Choice of share of Sn replaced by Pb for a required lattice parameter a in Sn2SeS (single layer)

For Sn2SeS (single layer), which share of Sn replaced by Pb gives a lattice parameter a of 4.136 Å within 0.006 Å? Calculations with PBEsol in VASP answer this. The run grid is fixed at 0, 25, 50, 75 and 100 %. Points between these settings cannot be run.

First run, at 75 %: 4.236 Å. That is too high. One run does not show which way to go, so a second run is made at 50 %. It gives 4.205 Å. The change helped but fell short. A run further out, at 25 %, gives 4.154 Å. Moving the right way, but not yet there. Next run: 0 %. It gives 4.135 Å. That meets the target of 4.136 Å within the tolerance. No further runs are needed. Interpolated estimate for exactly 4.136 Å: about 1.3 %.